Search among crystals of space group C2/m for a target shear modulus

Our aim was to identify, among 14 crystals of space group C2/m, a crystal with a shear modulus of 32 GPa to within 5 GPa. Each candidate's shear modulus was calculated in turn with PET-OMat-S in UPET 0.3.1.

As a starting point, the volume per atom of each candidate, obtained in earlier calculations, is given in the table below.

| candidate | volume per atom (Å³) |
|---|---|
| Sc5ZrN6 | 11.61 |
| TaPt5 | 15.81 |
| Ta2MnCrW2 | 15.54 |
| HfTaNb2N4 | 11.21 |
| Hf5NbN6 | 11.58 |
| MgNiPd2O4 | 11.55 |
| TaCo5 | 11.78 |
| Cu3Ir | 12.67 |
| NbW3Si8 | 13.95 |
| Al7Co | 15.09 |
| Mg6SbAsP2 | 23.94 |
| FeCo6Pt7 | 13.55 |
| TaV2CrC4 | 9.57 |
| Pb7TeSe6 | 30.76 |

Within crystals of space group C2/m, earlier results show the volume per atom and the shear modulus moving in opposite directions for the most part, with a larger volume per atom mostly meaning a lower shear modulus, and this informed the order of the search.

The first candidate was TaCo5, whose shear modulus came out as 89 GPa.

With the value above the target, we moved to TaPt5, whose volume per atom of 15.81 Å³ is larger, and found 94 GPa.

The calculation for TaPt5 did not follow the rule of thumb and led away from the target, so the volume per atom cannot be the whole story. We pressed on with the remaining candidates. With the value above the target, we moved to Mg6SbAsP2, whose volume per atom of 23.94 Å³ is larger, and found 30 GPa.

The search therefore stopped with this crystal as the one being looked for.